It is to be determined at which share of Na replaced by Cs a mean nearest-neighbour distance of 3.7219 Å ± 0.0300 Å is obtained for NaI (rock salt). PBEsol calculations are run in VASP for this. The runs are restricted to 0, 25, 50, 75 and 100 %.

The first run is made at 100 %, and 3.8238 Å is obtained.

Too high a value was returned by the first run, made at an extreme setting. This left settings on a single side, of which 75 % was taken next. It gave 3.7289 Å. With this, the target of 3.7219 Å is met within the tolerance, and the search is ended.